# The Young's modulus of crystals of space group Imm2 and the search for a prescribed value

One of 8 crystals of space group Imm2 with a Young's modulus of 45.2 GPa, within a tolerance of 10.0 GPa, is sought. The candidates are calculated in turn with MACE-MPA-0, using MACE 0.3.16. The table below lists the mean nearest-neighbour distance of the candidates, as obtained in earlier calculations.

| candidate | mean nearest-neighbour distance (Å) |
|---|---|
| YSc3InN5 | 2.279 |
| VCrP2 | 2.342 |
| AlGa4As4P | 2.440 |
| In7Sb4P3 | 2.714 |
| Zn2NiTe3 | 2.568 |
| FeCoNi | 2.504 |
| ScAlGaN3 | 2.082 |
| WMo3C4 | 2.189 |

For crystals of space group Imm2, a larger mean nearest-neighbour distance has mostly been found to go with a lower Young's modulus in earlier results, and the choice of the next candidate is guided accordingly. For the first candidate, VCrP2, the calculation gives 256.1 GPa. The value is too high. The next candidate is therefore In7Sb4P3, whose mean nearest-neighbour distance is larger, at 2.714 Å, and for which 51.8 GPa is obtained. With this, the crystal that was sought has been found.